Which of these 12 indium-doped crystals has a substitution energy of 7.2 eV, within 0.2 eV? I calculated the substitution energy one candidate at a time with PBEsol in VASP. From earlier calculations, the change in volume per atom of each candidate is already known:

```
candidate   crystal structure                                                               defect  change in volume (%)
GaAlAs2                 P-4m2                                           In-doped, cell of 32 atoms                 1.357
CoSi                    P2_13                                           In-doped, cell of 32 atoms                 2.847
ZnS               zinc blende                                           In-doped, cell of 32 atoms                 2.854
Mg2ZnCdO4                Amm2                                           In-doped, cell of 32 atoms                 2.397
CaGaAgSb2                P3m1                                           In-doped, cell of 30 atoms                -0.464
KCdSb                  P4/nmm                                           In-doped, cell of 24 atoms                 1.532
AlGaB2N4                   Cm                                           In-doped, cell of 32 atoms                 2.579
SiGeO4                 I4_1md                                           In-doped, cell of 36 atoms                 3.496
ScTe                NiAs type                                           In-doped, cell of 36 atoms                 1.982
AlBN2                   P-4m2                                           In-doped, cell of 32 atoms                 2.847
Li2Cr3TeO8               R-3m                                           In-doped, cell of 28 atoms                 3.637
TiO2                 I4_1/amd  In-doped, +2.4% biaxial strain in the (001) plane, cell of 24 atoms                 3.777
```

Past results on indium-doped crystals point one way. A larger change in volume per atom usually comes with a higher substitution energy, and that helps decide what to try.

First candidate: In-doped Li2Cr3TeO8. Its substitution energy comes out at 1.4 eV. Too low. Going to a larger change in volume per atom, I picked In-doped TiO2 (3.777 %), which gives 7.3 eV. This crystal fits the target of 7.2 eV. The search ends here.